Here's the question. At what biaxial strain in the (0001) plane does the density of GaBO3 (R-3c) reach 4.91 g/cm³, within 0.02 g/cm³? We answer it with r2SCAN calculations in VASP. We can't pick any setting we like. We can run at -2.4, -1.2, 0, +1.2 and +2.4 %, and only there.

We start at 0 %. That gives 4.96 g/cm³.

The last value was too high. We know stretching a crystal usually lowers its density. That tells us the side to search. +1.2 % is next, and it gives 4.88 g/cm³. We cannot meet the target of 4.91 g/cm³ with any setting. The two neighbours 0 % and +1.2 % bracket it. Each one misses. The closer one is +1.2 %, at 4.88 g/cm³. Straight-line interpolation gives about +0.7 %.